Which of the films with (110) faces that contain phosphorus has the ionisation energy we are after

The question was which of 11 films with (110) faces that contain phosphorus has an ionisation energy of 5.452 eV, within 0.040 eV. I calculated the ionisation energy one candidate at a time with PBEsol in GPAW.

From calculations done before, the band gap of each candidate is as follows:

| candidate | crystal structure | film | band gap (eV) |
|---|---|---|---|
| ZnSnP2(110) | I-42d | 4.0 Å | 1.11 |
| MgGeP2(110) | I-42d | 6.1 Å | 0.55 |
| Al2AsP(110) | – | 8 Å, P at the surface | 1.15 |
| GaP(110) | zinc blende | 17.3 Å | 1.02 |
| ScP(110) | rock salt | 3.7 Å | 0.66 |
| In5Sb3P2(110) | – | 12 Å, P at the surface | 0.32 |
| LiZn2CuP2(110) | – | 8 Å, Cu at the surface | 0.59 |
| LiZn2AgP2(110) | – | 8 Å, Ag at the surface | 0.39 |
| InP(110) | zinc blende | 16.7 Å | 0.97 |
| MgSiP2(110) | I-42d | 12.2 Å | 1.13 |
| Sr2InPO6(110) | Fm-3m | 5.4 Å | 1.97 |

The guide here was a trend from earlier results for films with (110) faces that contain phosphorus, in which a larger band gap mostly comes with a higher ionisation energy.

The first candidate was LiZn2CuP2(110), and its ionisation energy came out as 4.561 eV.

Too low, so I picked Al2AsP(110), whose band gap of 1.15 eV is larger. Its result was 5.460 eV.

That matches the target of 5.452 eV, so the search among the crystals ended here after two runs.